Calculations with VASP 6.6.1 at the r2SCAN+rVV10 level were carried out candidate by candidate to find which of 10 crystals that contain platinum has a Young's modulus of 276.5 GPa within 7.0 GPa.

The following table collects the mean nearest-neighbour distances of the candidates, which are known from earlier calculations.

```
candidate           mean nearest-neighbour distance (Å)
InPt3 (Cu3Au type)                               2.8338
PtSnS4 (P3m1)                                    2.4764
PtS2 (CdI2 type)                                 2.3904
PtSnSe2S2 (P3m1)                                 2.5346
Nb6AuPt (Pm-3)                                   2.6499
PtSe2 (CdI2 type)                                2.5176
ScPt3 (Cu3Au type)                               2.8088
PtTeSe (P3m1)                                    2.6082
Nb3Pt (Pm-3n)                                    2.6685
CdPt3 (Cu3Au type)                               2.8279
```

Among crystals that contain platinum, a larger mean nearest-neighbour distance has mostly gone with a higher Young's modulus in earlier results, and the choice of candidates is guided by this. A first calculation for Nb6AuPt gives 225.1 GPa. The value lies below the target, and the next candidate, ScPt3, has a larger mean nearest-neighbour distance of 2.8088 Å. It yields 273.6 GPa. This matches the target of 276.5 GPa within the tolerance, so this crystal is the one in question.